**Tuning the density of Zr4HfCN4 (R-3m) by varying the strain along [0001] under uniaxial stress**

We sought the strain along [0001] under uniaxial stress at which the density of Zr4HfCN4 (R-3m) reaches 8.50 g/cm³, within 0.01 g/cm³. The density was calculated with PET-OMAD-S in UPET. Only 0, +1.5, +3 and +4.5 % are available as settings for the runs.

The first run, at +3 %, gives 8.44 g/cm³. It is known that stretching a crystal usually lowers its density. The result so far was too low, so the next setting was +1.5 %. This gave 8.49 g/cm³. This lies within the tolerance, which ends the search after two runs.